Which of 13 crystals of space group R3m has an elastic constant C33 of 93.6 GPa, within 10.0 GPa? Calculations in UPET with PET-OMAD-S answer this, one candidate after another.

We already have the mean nearest-neighbour distance of each candidate from earlier calculations. The values are as follows.

```
candidate  mean nearest-neighbour distance (Å)
VWPC                                    2.1737
AlBSbN                                  1.8375
Zr2Hf2N3                                2.2448
ZrSiGeC                                 2.0842
Hf3VC2N2                                2.1894
K4ZnBiAs                                3.0000
Ga5AsP2N2                               2.1324
HgBiAs                                  2.8768
Al4Sb3As                                2.5854
GaAl3As4                                2.4564
Ge2SnPb2                                2.6980
HfTaVC2                                 2.1473
Hf2TiMoN4                               2.1683
```

Within crystals of space group R3m, crystals with a larger mean nearest-neighbour distance mostly show a lower elastic constant C33. This comes from earlier results. It guides which candidate we try.

1. We start with HfTaVC2. The calculation gives 395.7 GPa.
2. This result is too high. A crystal with a larger mean nearest-neighbour distance is tried next. That is HgBiAs, with a mean nearest-neighbour distance of 2.8768 Å. It gives 31.3 GPa.
3. The last two results define a straight line. That line reaches the target at a mean nearest-neighbour distance of about 2.7521 Å. Of the candidates left, Ge2SnPb2 is nearest (2.6980 Å). It yields 64.8 GPa.
4. Drawing a straight line through the two latest results gives a mean nearest-neighbour distance of about 2.5443 Å. The nearest candidate left is Al4Sb3As, with a mean nearest-neighbour distance of 2.5854 Å. Its result is 105.8 GPa.

The guiding rule and the results so far point to a mean nearest-neighbour distance between 2.5854 Å and 2.6980 Å. Among the untried candidates, none falls in this interval. The search therefore ends here. Of all the results, Al4Sb3As's value of 105.8 GPa came closest.